**Searching films with (110) faces for a target electron affinity**

Task: among 12 films with (110) faces, find one with an electron affinity of 1.02 eV, within 0.20 eV. I compute one candidate at a time, using r2SCAN+D3(BJ) in VASP. I relaxed all crystal structures with r2SCAN before these calculations.

Each candidate's band gap, taken from earlier calculations, is shown below.

```
candidate      crystal structure    film  band gap (eV)
InAs(110)            zinc blende   6.5 Å           0.73
Na3Sb(110)                 Fm-3m  10.7 Å           0.68
Mg2Si(110)          antifluorite   9.0 Å           0.75
SnSeS(110)                  Imma  10.6 Å           0.85
BaO2(110)                 I4/mmm  16.0 Å           2.72
Na3BrCl2(110)             I4/mmm  11.4 Å           5.55
AlN(110)             zinc blende   6.2 Å           3.01
CsTlICl(110)                P4mm   6.8 Å           3.88
CsKF2(110)                P4/mmm  11.4 Å           5.23
NaH(110)               rock salt   6.8 Å           3.45
AlAs(110)            zinc blende  10.0 Å           1.17
Li2SiO3(110)              Cmc2_1  14.0 Å           5.00
```

I rely on a trend seen in earlier results for films with (110) faces: a larger band gap usually means a smaller electron affinity. First candidate: Mg2Si(110). Result: 3.22 eV. The result is above the target, so the next pick has a larger band gap. That is NaH(110), with 3.45 eV, and it gives 0.96 eV. That is the crystal sought. I needed two runs to find it.